## Searching among crystals that contain magnesium for a chosen refractive index

Suppose we need a crystal with a refractive index of 2.21, within 0.03, and we have 9 crystals that contain magnesium to choose from. The refractive index is calculated with PBE in VASP, one candidate at a time.

Before we start, it helps to look at what earlier calculations tell us. The following table gives the band gap for each candidate.

```
candidate	structure	band gap (eV)
CsMgBr3	P6_3/mmc	4.0
Mg4TiN4	P-43m	2.3
Na2MgC2O6	R-3	4.4
MgSnO3	R-3	2.6
MgO	zinc blende	3.5
MgZnO2	Pmc2_1	2.0
MgZn6CdS8	P-42m	2.0
Mg3TeSeS	P3m1	1.5
Mg2ZnCdS4	I-42m	2.3
```

Earlier results for crystals that contain magnesium show that those with a larger band gap mostly have a lower refractive index, and we can use this to guide our choice. A first calculation for MgSnO3 gives 1.97. To bring the value up toward the target, we pick a crystal with a smaller band gap, namely MgZnO2 with 2.0 eV. It yields 1.92. The rule of thumb did not work for MgZnO2, whose result lies further from the target. The band gap is evidently not the whole story, and we keep searching. To bring the value up toward the target, we pick a crystal with a smaller band gap, namely Mg3TeSeS with 1.5 eV. It yields 2.20. That is close enough to 2.21, which makes this crystal the one we wanted. We needed three runs to find it.